# Pressure and the volume per atom of YNbO4 (Cmmm)

Target: a volume per atom of 12.78 Å³ for YNbO4 (Cmmm), within 0.02 Å³. Variable: pressure. Method: PBEsol in Quantum ESPRESSO. Only the following settings are available: 0, 1.5, 3 and 4.5 GPa.

Start at 0 GPa. Result: 13.09 Å³. Because pressure lowers the volume per atom and the current value is too high, the next setting to try is 3 GPa. This yields 12.88 Å³. A straight line through the last two runs reaches the target at about 4.4 GPa. The nearest available setting is 4.5 GPa. It gives 12.78 Å³. The tolerance is met. The search stops here.